# Finding the pressure at which AlP (zinc blende) reaches a given density

Using r2SCAN in the unnamed code, we search for the pressure at which the density of AlP (zinc blende) lies within 0.20 g/cm³ of 3.16 g/cm³. The setting cannot be varied freely here, because results can be obtained at -2, -1, 0, 2.1, 3, 15 and 75 GPa and at no other values.

The first run, at 0 GPa, gives 2.34 g/cm³. So far the value is too low. Since pressure raises the density, the next setting should lie on the side that corrects this, and we therefore try 3 GPa, which gives 2.41 g/cm³. A straight line through the last two runs reaches the target at about 35.14 GPa. The nearest available setting is 15 GPa, and it gives 2.66 g/cm³. The value moved the right way, though not far enough. A run further on, at 75 GPa, gives 3.45 g/cm³. The target of 3.16 g/cm³ falls between the results for 15 GPa and 75 GPa, two neighbouring settings, and neither of these results lies within the tolerance. The nearer is 75 GPa, at 3.45 g/cm³. If the result changed linearly between the two settings, the target would be reached at about 52.97 GPa.